At which pressure does the lattice parameter c of Si2GeSnO8 (Pm) come to 8.880 Å, within 0.005 Å? Calculations with MACE-MPA-0 in MACE answer the question. The data set contains runs at 0, 2.5, 5 and 7.5 GPa only.

The search begins at 0 GPa, which gives 8.976 Å. So far the result is too high. Because pressure usually shortens the lattice parameters, the next run uses 2.5 GPa and obtains 8.941 Å. A linear estimate from the last two runs puts the target near 6.9 GPa. We run at 7.5 GPa, the closest setting available, and obtain 8.882 Å. This value falls within the tolerance of the target, so the search ends here after three runs.